The aim here is to find the biaxial strain in the (110) plane at which CdCu2GeSe4 (I-42m) has a mean nearest-neighbour distance of 2.4158 Å, within 0.0010 Å. The mean nearest-neighbour distance was calculated with PBEsol in GPAW. The setting can take only the values -1.5, -0.75, 0, +0.75 and +1.5 %, and no other values were available for the calculations.

We started at 0 %, which gives 2.4233 Å. Our value is too high. We know that stretching a crystal usually moves its atoms apart, so the next setting to try is −1.5 %, and it yields 2.4087 Å. The linear estimate based on the last two runs is about −0.77 %. At −0.75 %, the nearest setting available, the result is 2.4158 Å. This value is close enough to the target of 2.4158 Å, and no further runs are needed.